Runs with PET-OMAD-S in UPET search for the pressure that brings the lattice parameter a of AgSiB (P6_3/mmc) to 3.4215 Å, within 0.0030 Å. The available settings are 0, 2.5, 5, 7.5 and 10 GPa, and nothing in between can be run.

Run one: 0 GPa, giving 3.4275 Å.

Because pressure usually shortens the lattice parameters, a value that is too high calls for a move toward 2.5 GPa. There the result is 3.4139 Å.

With 0 GPa and 2.5 GPa adjacent and the target of 3.4215 Å between their results, the search can go no further. Each misses the tolerance. The closer one is 0 GPa, giving 3.4275 Å. A line through both results meets the target at about 1.1 GPa.